## Finding the pressure that gives InP (zinc blende) a target density

For InP (zinc blende), I searched for the pressure that brings the density to 4.89 g/cm³ ± 0.02 g/cm³. All runs used PET-MAD-S 1.6+D3(BJ) in UPET. The available settings are limited to 0, 1.5, 3 and 6 GPa, and I have no runs at any other value.

The first run, at 0 GPa, gave 4.77 g/cm³. The last value was too low. Because pressure raises the density, I chose 1.5 GPa for the next run, and it gave 4.88 g/cm³. The result lies within the tolerance of the target, so no further runs are needed.